This memo sets out a search for the thickness of a film with (010) faces giving ZrTiN (Cmmm) a density of states near the Fermi level of 1.026 states/eV per atom within 0.010 states/eV per atom, using PBE calculations in Quantum ESPRESSO 7.5. The settings that can be calculated are 3.8, 7.7, 11.5 and 15.4 Å. Values in between cannot be run.

A first calculation at 15.4 Å yields 0.832 states/eV per atom. The initial run was made at a limit of the range, and its value is below the target. With only one side left to explore, the next run is 11.5 Å. The result is 0.906 states/eV per atom. The step helped but did not go far enough. The next run, at 7.7 Å, gives 1.002 states/eV per atom. The last step went the right way but not far enough, so the next run was at 3.8 Å. It gives 1.031 states/eV per atom. The result is within tolerance of the target of 1.026 states/eV per atom, and the search closes here.